Picking out one of the crystals of space group Imm2 that contain nitrogen by its Fermi velocity

The task: find, among 8 crystals of space group Imm2 that contain nitrogen, a crystal whose Fermi velocity is 2.84 ×10⁵ m/s, within 0.10 ×10⁵ m/s. Each candidate gets its own PBEsol calculation in Quantum ESPRESSO 7.5.

Below we list the mean atomic mass of the candidates, known beforehand.

```json
[
  {"candidate": "NbVN2", "mean atomic mass (u)": 42.97},
  {"candidate": "Nb2CN", "mean atomic mass (u)": 52.96},
  {"candidate": "VWN2", "mean atomic mass (u)": 65.70},
  {"candidate": "ZrVN2", "mean atomic mass (u)": 42.55},
  {"candidate": "TiTaN2", "mean atomic mass (u)": 64.21},
  {"candidate": "HfVN2", "mean atomic mass (u)": 64.36},
  {"candidate": "WMoN2", "mean atomic mass (u)": 76.95},
  {"candidate": "TaMoN2", "mean atomic mass (u)": 76.23}
]
```

The choice follows a trend seen in earlier results for crystals of space group Imm2 that contain nitrogen. Those with a higher mean atomic mass mostly have a higher Fermi velocity.

For VWN2, our first candidate, the Fermi velocity is 4.10 ×10⁵ m/s. That is too high, so we turn to a crystal with a lower mean atomic mass: Nb2CN, with 52.96 u. It gives 3.47 ×10⁵ m/s. Since the value lies above the target, we move to a lower mean atomic mass and take NbVN2, at 42.97 u. It yields 2.66 ×10⁵ m/s. After three runs, we stop the search. The rule and the results point to a mean atomic mass between 42.97 u and 52.96 u, and no candidate we have not yet tried lies in that window. NbVN2 comes closest, with 2.66 ×10⁵ m/s.